### Screening of sheets that contain selenium for energy above the bulk

Which of 10 sheets that contain selenium has an energy above the bulk of 0.48 J/m², within 0.01 J/m²? The energy above the bulk is calculated for one candidate at a time with PBEsol+D3(BJ) in SIESTA. The mean nearest-neighbour distance of each candidate, known from earlier calculations, is listed below.

```
candidate            form  mean nearest-neighbour distance (Å)
SnSeS            2 layers                                 2.63
Bi2Se3           2 layers                                 2.89
Ga2In2TeSe3      2 layers                                 2.54
SnSe2        single layer                                 2.72
GaSe             3 layers                                 2.45
Sb2As2Te5Se  single layer                                 2.85
In4TeSe2S    single layer                                 2.63
BiSbTe2Se        3 layers                                 2.97
HgPbTeSe     single layer                                 2.80
BiSbSe3          3 layers                                 2.86
```

Among sheets that contain selenium, a larger mean nearest-neighbour distance has mostly gone with a higher energy above the bulk in earlier results. The choice of candidates follows this rule.

Calculation begins with HgPbTeSe, whose energy above the bulk is 0.59 J/m². Too high, so the search turns to a smaller mean nearest-neighbour distance, choosing SnSe2 (2.72 Å), which gives 0.67 J/m². Contrary to the rule of thumb, SnSe2 departs further from the target, showing that mean nearest-neighbour distance does not decide alone. To lower the result, Ga2In2TeSe3, with a smaller mean nearest-neighbour distance of 2.54 Å, is calculated next: 0.50 J/m². To lower the result, GaSe, with a smaller mean nearest-neighbour distance of 2.45 Å, is calculated next: 0.49 J/m². This crystal is therefore the one sought, and the search ends.